**SrLi2Ta2S7 (I4/mmm): mean nearest-neighbour distance controlled by pressure**

We look for the pressure that brings the mean nearest-neighbour distance of SrLi2Ta2S7 (I4/mmm) to 2.4310 Å, within 0.0040 Å, using PET-OMAD-S calculations in UPET. Runs are possible only at the following settings: 0, 2, 4 and 8 GPa.

A first run at 0 GPa yields 2.4689 Å.

The result so far is too high. As pressure usually brings the atoms closer together, the search moves to 2 GPa, which yields 2.4537 Å.

Drawing a straight line through the last two results puts the target near 5.0 GPa. The run at 4 GPa, the nearest setting, gives 2.4415 Å.

The last step went the right way but not far enough. The next run, at 8 GPa, gives 2.4203 Å.

The target 2.4310 Å lies between the results of the neighbouring settings 4 GPa and 8 GPa, yet both miss the tolerance. Closest: 4 GPa, giving 2.4415 Å. Linear interpolation puts the target at about 6.0 GPa.